At which pressure does the lattice parameter c of Si5Sn2C (Cmm2) reach 5.537 Å, within 0.004 Å? We answer this with PET-OMat-S calculations in UPET 0.3.1. The available settings are 0, 1, 2, 3 and 4 GPa. Runs at any other setting are not possible.

We start at 1 GPa. The result is 5.515 Å.

The last run gives a value that is too low. The next setting follows from the fact that pressure usually shortens the lattice parameters. It is 0 GPa, and it gives 5.537 Å. The value matches 5.537 Å within the tolerance, and no further run is needed.